Among 15 crystals of space group R3, a crystal with a mean nearest-neighbour distance of 2.0419 Å, within 0.0300 Å, is sought. Each candidate is calculated in turn with PBE+D3(BJ) using VASP. For every candidate, the mean atomic mass is known in advance, as listed here.

```
candidate,mean atomic mass (u)
HfCdCl6,63.0
ScSbI6,116.0
GaIn3S6,60.7
YBiI6,132.4
InBP2,46.9
Hf3SeS5,86.1
SnSb2O6,50.9
AlGa2InS6,47.4
Sc2Br3Cl3,54.5
HfCdBr6,96.3
TiPbI6,127.1
AlIn3O6,46.7
TiPbCl6,58.5
Pt3TeSe5,123.1
TiPbBr6,91.8
```

As a guide, earlier data on crystals of space group R3 show that the mean nearest-neighbour distance is mostly larger for those whose mean atomic mass is higher. For YBiI6, the first candidate, the mean nearest-neighbour distance comes out as 3.0306 Å. Too high. Moving to a lower mean atomic mass, the next candidate is AlIn3O6 (46.7 u), with a result of 2.0035 Å. A linear estimate based on the last two results points to a mean atomic mass of about 49.9 u, and SnSb2O6, the nearest remaining candidate at 50.9 u, yields 2.0468 Å. This matches the target within the tolerance, so this crystal is the one sought.